**Volume per atom of TaPb2BiO6 (P4/mmm) as a function of pressure**

Using PBEsol in VASP, I searched for the pressure at which TaPb2BiO6 (P4/mmm) has a volume per atom of 14.25 Å³, within 0.04 Å³. Calculations are possible at 0, 2, 4, 6 and 8 GPa only, and at no other setting.

My first run was at 0 GPa, and the result is 15.01 Å³.

So far the value is too high. Since pressure lowers the volume per atom, I moved to 2 GPa, which gives 14.79 Å³.

Drawing a straight line through the last two points puts the target at about 6.9 GPa. At 6 GPa, the closest available setting, the result is 14.40 Å³.

Taking the last two runs and joining them by a straight line gives about 7.5 GPa for the target. Running 8 GPa, the closest available, gives 14.22 Å³.

The result meets the target of 14.25 Å³ within the tolerance, so the search ends after four runs.